Target maximum zone-centre phonon frequency without LO shift among crystals of space group R3m

Among 11 crystals of space group R3m, a crystal with a maximum zone-centre phonon frequency without LO shift of 476.03 cm⁻¹, within 20.00 cm⁻¹, is sought. Each candidate is calculated in turn with AM05 using SIESTA.

Earlier calculations give the following values of mean nearest-neighbour distance for the candidates.

```
candidate  mean nearest-neighbour distance (Å)
Ga2CS                                    2.071
Ga2AsP                                   2.395
CsSe3Cl                                  2.689
ZnSiN2                                   1.783
CdPbSeS                                  2.828
ZnGeN2                                   1.884
GaInP2                                   2.423
AlInO3                                   1.949
ZnSnN2                                   2.049
MgGeN2                                   1.892
CsS3Cl                                   2.537
```

The choice of candidates follows a trend seen in earlier results for crystals of space group R3m, where a larger mean nearest-neighbour distance mostly goes with a lower maximum zone-centre phonon frequency without LO shift. The first candidate is ZnSiN2, with a calculated maximum zone-centre phonon frequency without LO shift of 1005.16 cm⁻¹. The value lies above the target, so CsS3Cl, whose mean nearest-neighbour distance is larger at 2.537 Å, is calculated next. It gives 503.19 cm⁻¹. Drawing a straight line through the two latest results gives a mean nearest-neighbour distance of roughly 2.578 Å. Among the candidates left, CsSe3Cl (2.689 Å) is closest and gives 287.00 cm⁻¹. Outcome of the screening: no match. Expected range of mean nearest-neighbour distance, from the results and the search rule: 2.537 Å to 2.689 Å. Untried candidates in that range: none. Closest computed value: 503.19 cm⁻¹, for CsS3Cl.